### Finding the biaxial strain in the (111) plane that gives AlN (zinc blende) a target volume per atom

The question addressed here is what biaxial strain in the (111) plane gives AlN (zinc blende) a volume per atom of 10.78 Å³, to within 0.04 Å³. Each step is a calculation with vdW-DF-C09, carried out in SIESTA. The available settings are limited to -2, -1, 0, +1 and +2 %.

The search begins at 0 %, which yields 10.62 Å³.

The value so far is too low. Since stretching a crystal usually gives it more volume, the next run used +2 %, which gave 10.98 Å³.

The last two runs, joined by a straight line, point to about +0.9 %. Taking the nearest available setting, +1 %, gives 10.80 Å³.

This meets the target within the tolerance, and the search finished after three runs.